To establish the pressure that gives CaMgSO (R3m) a mean nearest-neighbour distance of 2.40 Å (tolerance 0.01 Å), a series of PET-OMat-S calculations was performed with UPET. Runs are available at 0, 2.5, 5 and 7.5 GPa and at no other settings.

The search started at 0 GPa, where the value obtained was 2.44 Å. The value obtained so far was too high. Since pressure usually brings the atoms closer together, the next run used 2.5 GPa, which gave 2.42 Å. The last two results, joined by a straight line, point to about 5.0 GPa. A calculation at the nearest available setting, 5 GPa, gave 2.39 Å. The result is within the tolerance, and no further runs were needed. In total the search took three runs.

All of the runs discussed so far are collected in the following table, in the sequence in which they were performed.

| pressure (GPa) | mean nearest-neighbour distance (Å) |
|---|---|
| 0 | 2.44 |
| 2.5 | 2.42 |
| 5 | 2.39 |